The task is to find the isotropic strain at which the volume per atom of HfN (rock salt) reaches 11.73 Å³, within 0.05 Å³. We answer this with r2SCAN calculations in the unnamed code. The available settings are 0, +0.5, +1, +1.5, +2, +2.5 and +3 %. Calculations at any other setting cannot be requested.

The search begins with a run at 0 %, which gives 11.59 Å³. So far the result is too low, and a stretched lattice has more volume per atom. The search therefore moves to +0.5 %, on the side that corrects this, and obtains 11.76 Å³. With that, the target is reached within the tolerance and the workflow stops.